The aim is to identify, among 10 crystals of space group Cm, a crystal with a shear modulus within 5.0 GPa of 62.0 GPa. The shear modulus is obtained with PET-OMat-S in UPET for a single candidate at a time.

Listed below is the volume per atom of each candidate, as found in earlier calculations.

| candidate | volume per atom (Å³) |
|---|---|
| Ta3NbN4O4 | 13.8 |
| Zn3HgSe2S2 | 23.5 |
| TiReSnTe6 | 32.1 |
| CrPd3Pt | 14.9 |
| InAgSn | 24.0 |
| WSiGe | 14.5 |
| TiNb5C5 | 12.2 |
| In2B3Sb3As2 | 21.2 |
| Al2Ga3Sb3P2 | 26.0 |
| Zn3CdHgTe5 | 32.2 |

The choice follows a trend seen in earlier results for crystals of space group Cm, in which a larger volume per atom mostly goes with a lower shear modulus. The first calculation concerns WSiGe, and the result is 136.4 GPa. Since the value is too high, InAgSn is calculated next, its volume per atom (24.0 Å³) being larger. The result is 6.3 GPa. Drawing a straight line through the last two points, one expects the target at a volume per atom of roughly 19.9 Å³. In2B3Sb3As2, with 21.2 Å³, lies nearest to this and yields 22.3 GPa. Since the value is too low, CrPd3Pt is calculated next, its volume per atom (14.9 Å³) being smaller. The result is 65.5 GPa. For CrPd3Pt the result, 65.5 GPa, is within the required tolerance. The search is complete after four runs.